Effect of biaxial strain in the (001) plane on the mean nearest-neighbour distance of Fe (bcc)

The aim is the biaxial strain in the (001) plane giving Fe (bcc) a mean nearest-neighbour distance of 2.439 Å, within 0.001 Å, found by revTPSS calculations in VASP. Values exist only at 0, +1, +2 and +3 %, with no intermediate settings.

The search starts at 0 %, with 2.423 Å.

The result is too low, and because stretching a crystal usually moves its atoms apart, the correction points toward +2 %. The run there gives 2.439 Å.

The target of 2.439 Å is thus met within the tolerance.